## Selection of a crystal from crystals of space group I-42d by its formation energy

Which of 10 crystals of space group I-42d reaches a formation energy of −0.313 eV/atom? A deviation of up to 0.050 eV/atom is accepted. The candidates are calculated one after the other, using mBEEF in VASP.

The mean nearest-neighbour distance of each candidate is known from earlier calculations. The values are listed below.

\begin{tabular}{lr}
\hline
candidate & mean nearest-neighbour distance (Å) \\
\hline
CdSiSb2 & 2.645 \\
LiGaS2 & 2.314 \\
MgSiAs2 & 2.419 \\
SiPbAs2 & 2.513 \\
CdSiAs2 & 2.434 \\
ZnBeS2 & 2.176 \\
Ga2GeS & 2.424 \\
MgZnS2 & 2.385 \\
CdZnS2 & 2.405 \\
SiSnAs2 & 2.492 \\
\hline
\end{tabular}

Earlier results cover crystals of space group I-42d. Within this group, the formation energy is mostly higher when the mean nearest-neighbour distance is larger. This trend guides the next choice.

LiGaS2 is calculated first. It gives −1.188 eV/atom.

Since the value is too low, SiPbAs2 follows. Its mean nearest-neighbour distance of 2.513 Å is larger. The calculation gives 0.025 eV/atom.

By a straight line through the last two points, the target needs a mean nearest-neighbour distance of about 2.458 Å. Of the remaining crystals, CdSiAs2 is closest with 2.434 Å. It yields −0.193 eV/atom.

A straight line through the last two results puts the target at a mean nearest-neighbour distance of about 2.391 Å. Among those left, MgZnS2 comes nearest, at 2.385 Å. It gives −1.257 eV/atom.

The target should lie near a mean nearest-neighbour distance of 2.428 Å, by a straight line through the last two results. Ga2GeS has 2.424 Å, the nearest value left. The calculation gives −0.312 eV/atom.

This crystal matches the target of −0.313 eV/atom. The search is complete after five runs.